The task is to find the uniaxial strain along z that puts the volume per atom of MgSe (rock salt) at 20.30 Å³, with a tolerance of 0.03 Å³. We calculate with r2SCAN, using the unnamed plane-wave code. The available settings are -3, -2.5, -2, -1.5, -1, -0.5 and 0 %. There are no runs at any other setting.

The first calculation, at 0 %, yields 20.48 Å³. Current value: too high. The physics says that stretching a crystal usually gives it more volume, so the next setting is -0.5 %, and it yields 20.38 Å³. A linear estimate from the last two runs gives about -0.90 %. The closest available setting is -1 %, and it gives 20.28 Å³. Inside the tolerance. The search finishes after three runs.

All runs so far, in the sequence in which they were made, are collected below.

```
strain (%)  volume per atom (Å³)
0                          20.48
-0.5                       20.38
-1                         20.28
```